# On the pressure required for a given lattice parameter c in ScHO2 (Cmc2_1)

Using VASP 6.6.1 and r2SCAN+rVV10, a series of runs was performed on ScHO2 (Cmc2_1) to locate the pressure at which its lattice parameter c equals 4.0201 Å within 0.0008 Å. Results can be obtained at 0, 2, 4 and 6 GPa, but not at intermediate or further settings.

The search begins at 0 GPa, where the result is 4.0357 Å.
The result up to this point is too high. Given that pressure usually shortens the lattice parameters, the setting 4 GPa is taken next, and it gives 4.0238 Å.
A straight line through the last two runs reaches the target at about 5.2 GPa. The nearest available setting, 6 GPa, gives 4.0199 Å.
The search ends at 6 GPa, where the value of 4.0199 Å meets the target. In total, three runs were needed.